We wish to know the thickness of a film with (001) faces at which the mean nearest-neighbour distance of InN (rock salt) comes to 2.2903 Å, give or take 0.0010 Å. Calculations with PBEsol, carried out in GPAW 26.7.0, will settle the question. We are restricted to the settings 4.7, 9.3, 14 and 18.6 Å, since runs are possible at these and at no others.

The opening run is made at 14 Å, and it returns 2.3079 Å. Since the result is too high and its trend is not yet known, a second calculation is carried out at 18.6 Å, giving 2.3108 Å. This was a step in the wrong direction. A run at 9.3 Å, on the other side, returns 2.3019 Å. We moved in the right direction but fell short, and the next run is therefore at 4.7 Å. It yields 2.2905 Å. We are within the tolerance, so the search is complete.